At which thickness of a film with (10-10) faces does the ionisation energy of InP (wurtzite) come to 5.532 eV, within 0.002 eV? Calculations with HSE06, run in VASP, are used to settle this. These calculations start from structures relaxed in a preceding step with PBEsol. Calculations are limited to a fixed set of settings, namely 3.6, 7.2, 10.8 and 14.4 Å.

A first calculation at 14.4 Å yields 5.526 eV.

With the starting setting at the edge of what is available and its result below the target, the search can only proceed in one direction. It moves to 10.8 Å, where the calculation returns 5.531 eV.

With this, the target of 5.532 eV is met within the tolerance, and no further runs are needed.